Finding a target maximum gap near the Fermi level among point defects in crystals that contain germanium

Among 15 point defects in crystals that contain germanium, one with a maximum gap near the Fermi level of 3.5 eV, within 0.1 eV, was sought. Each candidate was calculated in turn with PBEsol in the unnamed code. Values of the distance to the site's neighbours were available from earlier calculations for all candidates. They are collected in the table below.

| candidate | crystal structure | defect | mean distance to neighbours (Å) |
|---|---|---|---|
| CaGe2O5 | Pbam | Se-doped, cell of 32 atoms | 2.3057 |
| Si2Ge3SnN8 | R3m | Sb-doped, cell of 28 atoms | 2.1032 |
| Mg2Ge | antifluorite | Ca-doped, cell of 24 atoms | 2.8277 |
| Mg2HfGeO6 | R3 | Ga-doped, cell of 40 atoms | 2.0184 |
| Si2GeO6 | C2 | Bi-doped, cell of 36 atoms | 2.0882 |
| Ag2GeS3 | Cmc2_1 | Bi-doped, cell of 36 atoms | 2.6434 |
| SiGe5N8 | Cc | O-doped, cell of 28 atoms | 1.9186 |
| ZnCu2GeS4 | I-42m | 5% Cl | 2.4976 |
| Si9Ge | R3m | Al-doped, cell of 40 atoms | 2.4249 |
| Th2SiGeO8 | I-4m2 | B-doped, cell of 48 atoms | 1.4926 |
| ZnGeO3 | R3c | Cd-doped, cell of 40 atoms | 2.1045 |
| Al6Ge5 | R-3c | P-doped, cell of 66 atoms | 2.5663 |
| GeO2 | P3_121 | Li-doped, cell of 27 atoms | 1.8889 |
| Si5GeN8 | I-4 | Bi-doped, cell of 56 atoms | 2.1681 |
| BeCdGe2As4 | I-4 | Si-doped, cell of 40 atoms | 2.3920 |

For point defects in crystals that contain germanium, earlier results indicated that the maximum gap near the Fermi level is mostly smaller where the distance to the site's neighbours is larger. This was used to pick candidates.

The search started from Al-doped Si9Ge, which gave 0.2 eV.

Being too low, this pointed to a crystal with a smaller distance to the site's neighbours. The choice was Li-doped GeO2, with 1.8889 Å, and it gave 2.0 eV.

Since the value was too low, B-doped Th2SiGeO8 was calculated next, as its distance to the site's neighbours of 1.4926 Å was smaller. The result was 4.1 eV.

The search closed without a result. From the values obtained and the rule that guided the choice of candidates, the distance to the site's neighbours sought lay between 1.4926 Å and 1.8889 Å. Of the candidates still untried, none fell between these limits. Among the crystals computed, B-doped Th2SiGeO8 was closest, at 4.1 eV.